For Cd3Se2S (R3), what biaxial strain in the (0001) plane gives a density of 5.28 g/cm³ within 0.01 g/cm³? Calculations with Stillinger-Weber, done in LAMMPS, will tell us. Runs were not possible at arbitrary settings. We could use 0, +1, +2 and +3 % and no others.

At +2 %, the starting point, the calculation yields 5.31 g/cm³.

The result so far is too high. Since stretching a crystal usually lowers its density, the next setting should lie on the side that corrects this, so we ran +3 %, which gave 5.24 g/cm³.

Here the search stops without success. Settings +2 % and +3 % sit next to each other, and their results fall on either side of 5.28 g/cm³, but neither is close enough. The nearer one is +2 %, which gave 5.31 g/cm³. Drawing a straight line between the two results puts the target at roughly +2.4 %.